Which of 13 crystals of space group Imm2 has an effective electron mass of 0.36 mₑ, within 0.02 mₑ? The effective electron mass is calculated for one candidate at a time with PBE+D3(BJ) in VASP. Earlier calculations give the minimum direct gap of each candidate, as listed below.

```
candidate,minimum direct gap (eV)
Mo2TeS3,0.66
Sc2CO5,2.17
Sb2CO5,1.26
Al3B5N8,1.65
SiSb2O5,1.17
AlB7P8,0.76
Li3AgAuH5,1.23
WMoTe2Se2,0.92
As2CO5,0.80
TaReMo2S8,1.50
W2TeS3,0.77
Ag2Bi2SO3,0.46
Li3AgAuCl5,1.80
```

Among crystals of space group Imm2, a larger minimum direct gap mostly goes with a larger effective electron mass, as earlier results show. We use this to choose among the candidates. The first calculation is for WMoTe2Se2 and gives 0.49 mₑ. Too high. Following the rule of thumb, we pick AlB7P8, with a smaller minimum direct gap of 0.76 eV. The result is 0.36 mₑ. This result is within the tolerance, so this is the crystal being sought.